### Finding the biaxial strain in the (001) plane that gives Mg2Cd2Te3Se (C2) its desired volume per atom

Calculations with PBEsol, performed in VASP, are used to locate the biaxial strain in the (001) plane at which Mg2Cd2Te3Se (C2) has a volume per atom of 31.735 Å³, within 0.020 Å³. Within this study, a crystal can be computed at -1.5, -1, -0.5 and 0 % only.

The search begins at −0.5 %, where the result is 31.867 Å³. It is well established that stretching a crystal usually gives it more volume. As the current result was too high, the setting −1.5 % was the sensible next choice, and it returned 31.598 Å³. On a linear estimate from the last two runs, the target lies near −0.99 %. The nearest setting on offer is −1 %, with a result of 31.734 Å³. With this result inside the tolerance, the search is complete after three runs.